Which of 14 crystals that contain indium has a mean nearest-neighbour distance of 2.80 Å, within 0.03 Å, is determined by calculating the mean nearest-neighbour distance for one candidate at a time with vdW-DF-C09 in SIESTA.

For every candidate, the mean atomic mass is available in advance, as listed here.

```
candidate,mean atomic mass (u)
InSbTe2Se (R3m),114
InAg3 (Cu3Au type),110
GaIn3As2P2 (R3m),78
In2O3 (P-3m1),56
InSbTe2S (Cm),105
InP (zinc blende),73
GaIn3Sb2As2 (R3m),101
NbInP2Cl2 (P2/m),57
InCu (Imma),89
Ga2In2AsP3 (R3m),67
In2Te5 (I4/m),124
NbInSi2O8 (I-4m2),33
LaIn3 (Cu3Au type),121
InAu (Imma),156
```

Among crystals that contain indium, a higher mean atomic mass has mostly gone with a larger mean nearest-neighbour distance in earlier results. The choice of candidate is guided by this. For In2Te5, the first candidate, a mean nearest-neighbour distance of 2.89 Å is obtained. With the result too high, LaIn3 is calculated next, as its mean atomic mass of 121 u is lower. The value obtained is 3.34 Å. The value obtained for LaIn3 moved in the wrong direction, so the mean atomic mass alone does not decide the outcome. Further candidates are calculated. As the last value lies above the target, InP, with a lower mean atomic mass of 73 u, follows. It yields 2.56 Å. By linear estimate, the target corresponds to a mean atomic mass of about 88 u. The next candidate is therefore InCu, whose mean atomic mass is 89 u. It gives 2.61 Å. As the last value lies below the target, InSbTe2S, with a higher mean atomic mass of 105 u, follows. It yields 2.82 Å. The target of 2.80 Å is met, so this is the crystal that was looked for.